Here the minimum direct gap of KLi3GeO4 (P-1) should come out at 3.67 eV, within 0.01 eV. The unknown is the biaxial strain in the (001) plane. We search for it with PBEsol runs in Quantum ESPRESSO. Only a fixed set of settings is allowed: -1.5, -1, -0.5 and 0 %.

Run one, at 0 %, returns 3.61 eV. Starting at an extreme setting gave a value that was too low. Only one direction is now open. The next run uses -1 % and returns 3.67 eV. The target is met, so the search finishes.